Sought: a crystal among 9 crystals of three elements with a minimum direct gap of 4.914 eV, to within 0.100 eV. Calculations use PBE in GPAW 26.7.0, one candidate after another. Geometries come from a prior relaxation with r2SCAN. The mean atomic mass of each candidate is already known:

| candidate | mean atomic mass (u) |
|---|---|
| CsTlCl3 (Fm-3m) | 88.7 |
| Cd5Te3Se2 (Cm) | 110.3 |
| Cd2P3I (C2/c) | 74.1 |
| Zn3TeSe2 (P6_3mc) | 80.3 |
| Al2InAs3 (P3m1) | 65.6 |
| SnSiO4 (Pmma) | 35.1 |
| TaAlO4 (Cmmm) | 45.3 |
| ZrSi3O8 (Fmm2) | 25.3 |
| CsBrO3 (R3m) | 52.2 |

For crystals of three elements, earlier results show that the minimum direct gap is mostly smaller when the mean atomic mass is higher, so the next candidate is chosen with that in mind. First up is Cd5Te3Se2, with a result of 0.491 eV. Since the value is too low, SnSiO4 follows, with its lower mean atomic mass of 35.1 u. The result is 2.283 eV. Too low, so the search moves to a lower mean atomic mass. ZrSi3O8, at 25.3 u, gives 4.883 eV. This crystal is the one that was looked for, so the search ends here.